Which share of Nb replaced by Mo gives Ta2Nb3WC3N3 (P31m) the volume per atom we want

The question here is at which share of Nb replaced by Mo the volume per atom of Ta2Nb3WC3N3 (P31m) reaches 10.408 Å³, within 0.020 Å³. We answer it with rev-vdW-DF2 calculations in CP2K 2026.2. Runs can only be done at the following settings: 0, 33.3, 66.7 and 100 %.

Starting at 0 %, we get 10.682 Å³. With the first run at one end of the range and its value too high, the remaining choices all lie on one side. Running 33.3 % gives 10.543 Å³.

A straight line through the last two runs reaches the target at about 66 %. The nearest available setting is 66.7 %, which gives 10.412 Å³. That lands within the tolerance, so we are done after three runs.